The question is this. At which thickness of a film with (110) faces does the minimum direct gap of SrS (rock salt) reach 2.200 eV, within 0.002 eV? We answer it with calculations using PBE in GPAW. Only a fixed set of settings can be run: 4.2, 8.5, 12.7 and 16.9 Å.

The first run, at 4.2 Å, gives 2.664 eV. The first setting tried was the outermost one available. The value it produced was too high. Only one direction is left open. The next run uses 12.7 Å and returns 2.204 eV. That step brought us closer but did not reach the target. We go on to 16.9 Å and obtain 2.200 eV. The run at 16.9 Å gives 2.200 eV, which is close enough to 2.200 eV. The search ends after three runs.